The question addressed here is what share of In replaced by Al gives In2TeSe (single layer) a mean nearest-neighbour distance of 2.539 Å, allowing a deviation of 0.009 Å. It is answered by calculations with MACE-MPA-0+D3(BJ) in MACE 0.3.16. The available settings are limited to 0, 16.7, 50, 83.3 and 100 %.

The search begins at 100 %, where the result is 2.514 Å. The value from the first run, taken at an end of the range, was too low. Since the search cannot go further in that direction, it proceeds to 50 %, where the value is 2.577 Å. From a linear estimate based on the last two runs, about 80 % is expected to give the target. The calculation is therefore run at 83.3 % and returns 2.537 Å. This result is close enough to the target, within the stated tolerance, and the search ends at this point.